The aim is to find the biaxial strain in the (001) plane at which FeCoB (Ima2) has a mean nearest-neighbour distance of 2.0945 Å, to within 0.0020 Å. Calculations use PET-OMat-S in UPET. Runs are possible only at -3, -2, -1 and 0 %, so the answer is limited to these settings.

A first run at 0 % yields 2.1291 Å. The current result is too high, and stretching a crystal usually moves its atoms apart. The search accordingly continues with -1 % and obtains 2.1205 Å. The last step went the right way but not far enough, so we continue to -2 %. It gives 2.1103 Å. From the last two runs, a linear estimate gives -3.5 %. At -3 %, the closest available setting, the result is 2.0945 Å. The result is close enough to 2.0945 Å, and no further runs are needed.